A target ionisation energy among films with (100) faces

We have 10 films with (100) faces and want one with an ionisation energy of 4.88 eV, give or take 0.10 eV. The ionisation energy is obtained from r2SCAN calculations in VASP, for one candidate after another.

From earlier calculations, the candidates have these values of mean nearest-neighbour distance:

```
candidate	crystal structure	film	mean nearest-neighbour distance (Å)
MgSb2O6(100)	P4_2/mnm	7.0 Å	1.95
Sn4PbSe5(100)	I4/mmm	4.2 Å	2.77
AlGa2Sb2As(100)	Imm2	8.6 Å	2.55
AlIn2Sb3(100)	I-4m2	4.5 Å	2.72
Cd5Te4Se(100)	I-4m2	9.1 Å	2.74
Cd2SeS(100)	Pmn2_1	4.2 Å	2.50
CdPb2S3(100)	Immm	4.0 Å	2.57
Ca4Bi2O(100)	I4/mmm	4.7 Å	2.66
GaInAs2(100)	Pmn2_1	12.4 Å	2.49
TiGeO4(100)	P-42_1m	6.8 Å	1.85
```

The choice is guided by what earlier results show for films with (100) faces, namely that a larger mean nearest-neighbour distance mostly comes with a lower ionisation energy.

For the first candidate, CdPb2S3(100), the calculation gives 5.07 eV. The value exceeds the target, so we turn to a crystal with a larger mean nearest-neighbour distance. For AlIn2Sb3(100), at 2.72 Å, the result is 5.07 eV. That is too high, so next we take a crystal with a larger mean nearest-neighbour distance: Sn4PbSe5(100), whose mean nearest-neighbour distance is 2.77 Å. It gives 4.91 eV. That matches 4.88 eV within the tolerance, so this crystal is the one sought, found after three runs.